Calculations with PBE in VASP 6.6.1 were run on one candidate at a time to find which of 10 crystals of the NiAs type that contain arsenic had a lattice parameter c of 6.1153 Å, within 0.0600 Å. Values of mean atomic mass, available in advance for all candidates, are listed here.

| candidate | mean atomic mass (u) |
|---|---|
| CrAs | 63 |
| BAs | 43 |
| NbAs | 84 |
| LaAs | 107 |
| MnAs | 65 |
| VAs | 63 |
| TiAs | 61 |
| MoAs | 85 |
| CdAs | 94 |
| ZrAs | 83 |

Among crystals of the NiAs type that contain arsenic, a higher mean atomic mass had mostly gone with a larger lattice parameter c in earlier results, and the choice was guided by this. The first candidate was BAs, with a lattice parameter c of 5.4646 Å. The result was below the target, so the next candidate had a higher mean atomic mass. This was TiAs (61 u), which gave 6.1254 Å. The tolerance was met with this crystal, and the search ended.